This search covers 9 films with (110) faces. The target is an electron affinity of 4.364 eV, within 0.100 eV. We run r2SCAN in GPAW 26.7.0 for one candidate at a time. We did not relax the structures with the same method. The relaxation was done before, with PBE. Earlier calculations provide one more number per candidate, the band gap. See the table.

```
candidate     crystal structure                    film  band gap (eV)
GaCuSe2(110)              I-42d                   8.0 Å            1.2
InAs(110)           zinc blende                  13.1 Å            0.8
GaAs(110)           zinc blende                   8.2 Å            1.4
In2SbP(110)                   –  8 Å, Sb at the surface            0.9
AlCuTe2(110)              I-42d                  10.8 Å            1.2
SiSe2(110)                I-42d                  10.0 Å            2.2
LiSi2N3(110)                  –  9 Å, Li at the surface            4.2
AlAs(110)           zinc blende                  18.2 Å            1.3
CsH(110)              CsCl type                  21.8 Å            2.6
```

Earlier results for films with (110) faces show a pattern. Those with a larger band gap mostly have a smaller electron affinity. This guides our choice. First we calculate AlCuTe2(110). Its electron affinity is 4.063 eV. The result is too low, so we go to a smaller band gap. The next candidate is In2SbP(110) (band gap 0.9 eV). We get 3.638 eV. The rule of thumb fails for In2SbP(110). Its result moved away from the target. So the band gap alone does not decide it. We go on. Since the value falls short of the target, the next candidate should have a smaller band gap. The calculation for InAs(110), whose band gap is 0.8 eV, gives 4.343 eV. This is the crystal we were looking for.